# Determination of the share of Ir replaced by Co at which Ir (fcc) attains a specified volume per atom

At which share of Ir replaced by Co does the volume per atom of Ir (fcc) come to 11.30 Å³, to within 0.20 Å³? This is answered here by PBEsol calculations using VASP 6.6.1. The available settings are restricted to 0, 25, 50, 75 and 100 %.

The first run, at 0 %, gives 14.08 Å³.

At the outermost setting used in the first run, the value came out too high, which leaves only the settings on one side. Of these, 50 % is taken next and gives 12.15 Å³.

The last two runs, joined by a straight line, put the target at roughly 72 %. The run is made at 75 %, the nearest available setting, and gives 11.17 Å³.

The target of 11.30 Å³ is thus reached within the tolerance, and the search ends here.